We search 10 crystals that contain gallium for one with a band gap of 1.385 eV, within 0.100 eV. One candidate at a time is calculated with PBEsol in FLEUR.

We already know the mean atomic mass of each candidate. These values are listed here.

| candidate | structure | mean atomic mass (u) |
|---|---|---|
| AlGa2Bi3 | P-3m1 | 132.2 |
| MnGaNiPt | F-43m | 94.6 |
| Mg2Ga3InO8 | R-3m | 35.8 |
| MnGa2Ir | P4/mmm | 96.7 |
| NbGaPb2O6 | P4/mmm | 67.3 |
| ScAl2GaN4 | Pm | 28.1 |
| GaCuS2 | I-42d | 49.3 |
| AlGa3P4 | Amm2 | 45.0 |
| LiGaC | half-Heusler | 29.6 |
| Ga4SiPb | R3m | 85.7 |

Earlier results for crystals that contain gallium show that those with a higher mean atomic mass mostly have a smaller band gap. This rule guides the choice of the next candidate.

Starting with GaCuS2, we obtain 0.682 eV. This is too low, so the next candidate should have a lower mean atomic mass. We take ScAl2GaN4, whose mean atomic mass is 28.1 u. It gives 3.175 eV. From the last two results, a straight line points to a mean atomic mass near 43.3 u. AlGa3P4 is nearest among those left, with 45.0 u, and gives 1.445 eV. No further crystals need to be checked, because this result is within the tolerance. This crystal is the one that was looked for.